The band gap of AlGa2N3 (P3m1) as a function of biaxial strain in the (0001) plane

The question addressed is which biaxial strain in the (0001) plane brings the band gap of AlGa2N3 (P3m1) to 2.41 eV, within 0.02 eV. Answers are obtained from LDA calculations carried out in CP2K. Prior to these calculations, all structures were relaxed with PBEsol. Within this study, a crystal can be evaluated at -1, 0, +1 and +2 % only.

Starting at 0 %, one obtains 2.35 eV. The value is too low. Since one run alone does not indicate the direction, a further calculation is performed at +1 %. It yields 2.27 eV.

The last two results, joined by a straight line, point to about -0.8 %. Calculation at the nearest available setting, -1 %, returns 2.41 eV. This agrees with the target of 2.41 eV within the tolerance, and the search ends after three runs.